## Searching among crystals that contain lanthanum for a crystal with a given minimum direct gap

The task is to pick from 12 crystals that contain lanthanum one whose minimum direct gap is 0.5 eV, to within 0.1 eV. I run PBEsol calculations in the unnamed plane-wave code for one candidate after another. I start from the formation energies found in earlier calculations, listed here for each candidate.

```json
[
  {"candidate": "CaLa2S4", "structure": "I-42d", "formation energy (eV/atom)": -2.2514},
  {"candidate": "Ba2LaTaO6", "structure": "R-3", "formation energy (eV/atom)": -3.1694},
  {"candidate": "LaBiTeO2", "structure": "I4mm", "formation energy (eV/atom)": -1.9792},
  {"candidate": "LaYSe3", "structure": "Pnma", "formation energy (eV/atom)": -1.9506},
  {"candidate": "Cs2LiLaBr6", "structure": "Fm-3m", "formation energy (eV/atom)": -1.9908},
  {"candidate": "RbLaSeO", "structure": "Pmm2", "formation energy (eV/atom)": -1.9703},
  {"candidate": "LaZnPO", "structure": "P4/nmm", "formation energy (eV/atom)": -1.9187},
  {"candidate": "LaLuS3", "structure": "Pnma", "formation energy (eV/atom)": -2.1710},
  {"candidate": "Li2La2Si3O10", "structure": "I4/mmm", "formation energy (eV/atom)": -2.8332},
  {"candidate": "LiLaNb2O7", "structure": "I-4m2", "formation energy (eV/atom)": -2.8815},
  {"candidate": "La3Sb5O12", "structure": "I-43m", "formation energy (eV/atom)": -2.2296},
  {"candidate": "Ba2LaTaO6", "structure": "C2/m", "formation energy (eV/atom)": -3.1704}
]
```

Earlier results for crystals that contain lanthanum show that those with a higher formation energy mostly have a smaller minimum direct gap. I use this to choose the next candidate.

The first candidate is Li2La2Si3O10. Its minimum direct gap is 3.8 eV.

The value is too high, so the next candidate is LaYSe3, with a higher formation energy of −1.9506 eV/atom. It yields 1.7 eV.

Too high. I move to a higher formation energy and choose LaZnPO (−1.9187 eV/atom), which gives 0.5 eV.

The result is within the tolerance, so this is the crystal I wanted.